We want the biaxial strain in the (010) plane that brings the volume per atom of CuAgS (Cmcm) to 18.90 Å³. A deviation of up to 0.04 Å³ is accepted. The runs use PBE, in VASP. Only a fixed set of settings is allowed: -3.6, -2.4, -1.2 and 0 %.

Run one, at 0 %, returns 19.18 Å³. The result so far is too high. Physics gives a guide here: stretching a crystal usually gives it more volume. Following it, we choose -2.4 % and obtain 18.63 Å³. From the last two runs, a linear estimate gives roughly -1.2 %. The closest setting we can use is -1.2 %. There the value is 18.90 Å³. That lies within the tolerance. The search is complete after three runs.